# Setting the density of GeSnO4 (Cmmm) by adjusting the biaxial strain in the (001) plane

I want the biaxial strain in the (001) plane at which GeSnO4 (Cmmm) has a density of 6.14 g/cm³, to within 0.01 g/cm³. To find it, I run PBE+D3(BJ) calculations in VASP 6.6.1. The settings available to me are 0, +1, +2 and +3 %, and nothing in between.

The first run, at +2 %, gives 6.23 g/cm³. +3 % is the next setting I try, because the value is too high and stretching a crystal usually lowers its density. It yields 6.14 g/cm³. That is close enough to the target of 6.14 g/cm³, and I stop.